## Looking for the strain along [001] under uniaxial stress that gives Pb3Te2S (I4/mmm) the wanted density

Looking for the strain along [001] under uniaxial stress that puts the density of Pb3Te2S (I4/mmm) at 7.95 g/cm³ to within 0.02 g/cm³, using PBEsol calculations in VASP 6.6.1. The available settings are limited to -2.4, -1.2, 0, +1.2 and +2.4 %, and the answer must be sought among these.

At 0 % the first run comes out at 8.12 g/cm³. +2.4 % is the next setting to try, since the current value is too high and stretching a crystal usually lowers its density. It comes out at 7.96 g/cm³. Close enough to 7.95 g/cm³, so we're done.